For WMoSe2S2 (P-6m2), the pressure is sought at which the maximum zone-centre phonon frequency without LO shift equals 465.22 cm⁻¹ to within 0.90 cm⁻¹. The runs use PBE+D3(BJ) in VASP 6.6.1. Calculations can be done at 0, 2, 4, 6 and 8 GPa and at no other setting.

The search begins at 8 GPa, with a result of 473.79 cm⁻¹.
A value that is too high at the outermost setting leaves a single direction open. The search therefore continues with 6 GPa and obtains 469.48 cm⁻¹.
By a linear estimate from the last two runs, the target lies at about 4.0 GPa. The next run is at 4 GPa, the nearest available setting, and gives 465.16 cm⁻¹.
With this value the target of 465.22 cm⁻¹ is met, and no further run is needed.